Among 10 crystals that contain zinc, I look for an effective hole mass of 0.427 mₑ within 0.100 mₑ. Each candidate is calculated in turn with PBEsol in VASP. Before these calculations, I relaxed the crystal structures with a different method, PBE. The table gives the minimum direct gap of every candidate, as obtained in earlier calculations.

| candidate | structure | minimum direct gap (eV) |
|---|---|---|
| MgZn2Se3 | Pmm2 | 1.4 |
| CdZnS2 | P3m1 | 1.2 |
| Zn6Te2SeS3 | P31m | 0.6 |
| Zn2SiSnO6 | R3 | 1.8 |
| Zn2GeSnN4 | Pc | 0.7 |
| NbVZnCdO7 | P1 | 2.8 |
| ZnS | P6_3mc | 1.9 |
| Zn3As2O8 | C2/c | 2.2 |
| MgZnSe2 | R3m | 1.4 |
| Mg4ZnO5 | I4/mmm | 3.3 |

Earlier results for crystals that contain zinc show that those with a larger minimum direct gap mostly have a larger effective hole mass. I use this trend to guide the choice of the next candidate.

NbVZnCdO7 is calculated first and gives 2.426 mₑ. The result exceeds the target. I therefore choose Zn2SiSnO6, whose minimum direct gap is smaller at 1.8 eV, and obtain 2.801 mₑ. The result for Zn2SiSnO6 moved away from the target, against the rule of thumb, so the minimum direct gap is not all that matters. With the result above the target, I move to Zn2GeSnN4, whose minimum direct gap of 0.7 eV is smaller. The calculation gives 0.273 mₑ. Too low. A crystal with a larger minimum direct gap comes next, namely CdZnS2 at 1.2 eV, which gives 0.366 mₑ. This crystal matches the target of 0.427 mₑ within the tolerance, so it is the one I was looking for. The search took four runs.